At which biaxial strain in the (100) plane does the volume per atom of Al3CoNi (Imm2) reach 12.944 Å³, within 0.020 Å³? We answer this with r2SCAN calculations in VASP. The setting can take the values -1, -0.5, 0, +0.5 and +1 %, and runs at intermediate settings are not possible.

Starting from -0.5 %, the calculation returns 12.793 Å³. The value so far is too low. Since stretching a crystal usually gives it more volume, the next run moves to 0 %. It gives 12.875 Å³. From the last two runs, a linear estimate gives +0.42 %. At +0.5 %, the closest available setting, the result is 12.957 Å³. That meets the target of 12.944 Å³ within the tolerance. The search ends after three runs.